The question was what pressure brings the lattice parameter c of SiGe2Pb (P3m1) to 6.88 Å, give or take 0.01 Å. I searched for the answer with PET-MAD-S 1.6 in UPET. The settings available to me are 0, 1.5, 3, 4.5 and 6 GPa, and nothing in between.

I started at 0 GPa and got 7.01 Å. The last result was too high, and since pressure usually shortens the lattice parameters, 1.5 GPa was the sensible next setting. That run gave 6.96 Å. From a linear estimate based on the last two results, the target should lie near 3.9 GPa. I ran the closest available setting, 4.5 GPa, and got 6.88 Å. So 4.5 GPa is the answer, with 6.88 Å. I needed three runs to get there.